This section determines the pressure at which the volume per atom of KCl (rock salt) equals 30.346 Å³ to within 0.300 Å³, using PBEsol calculations in VASP 6.6.1. The set of settings at which runs are possible is limited to 0, 2, 4 and 8 GPa.

The initial run is made at 2 GPa and yields 27.948 Å³.

The current value is too low. It is known that pressure lowers the volume per atom. The search therefore moves to 0 GPa, which yields 30.479 Å³. The result is within the tolerance, so the search is complete after two runs.